The search concerns which of 10 crystals of three elements has an effective electron mass of 0.81 mₑ to within 0.03 mₑ. Candidates are evaluated one by one using LDA in SIESTA 5.4.2. The crystal structures were not relaxed in these calculations but taken from a prior relaxation with PBEsol.

For each candidate, the minimum direct gap obtained in earlier calculations is summarised in the table below.

```
candidate,structure,minimum direct gap (eV)
ZnHgS2,P3m1,0.45
CaCO3,Pnma,3.98
Mg5CdO6,Cm,2.28
Al2HgTe4,I-4,1.30
Hf3SnO8,P-43m,3.96
ZrHf3O8,P-42m,4.35
K5AgTe3,P-62m,1.05
SrCO3,Pnma,4.29
BaCO3,Pnma,4.35
Al3Ga4P7,R3m,1.74
```

Earlier results for crystals of three elements show that a larger minimum direct gap mostly goes with a larger effective electron mass, and this trend is used to guide the choice of candidates. The first candidate, Al3Ga4P7, yields an effective electron mass of 0.37 mₑ. Since this result is too low, a crystal with a larger minimum direct gap is selected next: Hf3SnO8, with 3.96 eV, which gives 0.79 mₑ. This crystal is therefore the one sought, and the search was ended after two runs.